For Y3Si6N11 (P4bm), the aim is to find the biaxial strain in the (001) plane at which the density comes to 3.93 g/cm³ within 0.02 g/cm³. Calculations with PBEsol, carried out in VASP 6.6.1, settle the matter. The search is confined to the settings -1.5, 0, +1.5 and +3 %, since these are the only ones at which a run can be made.

Starting at 0 %, one obtains 4.13 g/cm³. It is known that stretching a crystal usually lowers its density. With the current value too high, this fixes the side on which the search must continue, and the run with +1.5 % returned 4.03 g/cm³. A straight line through the last two runs reaches the target at about +3.0 %. The nearest available setting is +3 %, which gives 3.94 g/cm³. This lies within the tolerance, and the search ends here.